### Matching a target band gap within crystals that contain lead

The aim is to identify, among 10 crystals that contain lead, a crystal with a band gap of 3.138 eV within 0.100 eV, calculating the band gap of one candidate after another with LAK in VASP 6.6.1. Atomic positions and cells were taken from a prior relaxation with PBE. The mean atomic mass of every candidate is already known and is listed below.

| candidate | structure | mean atomic mass (u) |
|---|---|---|
| Hf3SnPb2O9 | P4/mmm | 80.84 |
| Sn2Pb2TeSeS2 | Pmm2 | 115.31 |
| ZrSn2Pb3O9 | P-3m1 | 72.95 |
| GeSnPb2 | P3m1 | 151.44 |
| Ti2SnPb3O9 | P4/mmm | 65.34 |
| SnPb2S3 | P-3m1 | 104.88 |
| CaPb2TeO6 | Fm-3m | 67.81 |
| Pd5SnPb | R3m | 122.57 |
| Pb2SbI | P4/mmm | 165.76 |
| NbSnPb2O6 | P4/mmm | 72.20 |

Among crystals that contain lead, a higher mean atomic mass has generally gone together with a smaller band gap in earlier results, which helps to decide which candidate to try.

The calculation for SnPb2S3, the first candidate, yields a band gap of 0.688 eV. That is too low, so a crystal with a lower mean atomic mass is chosen next: CaPb2TeO6, whose mean atomic mass is 67.81 u. It gives 3.105 eV. The result lies within the allowed deviation from the target, and this crystal ends the search.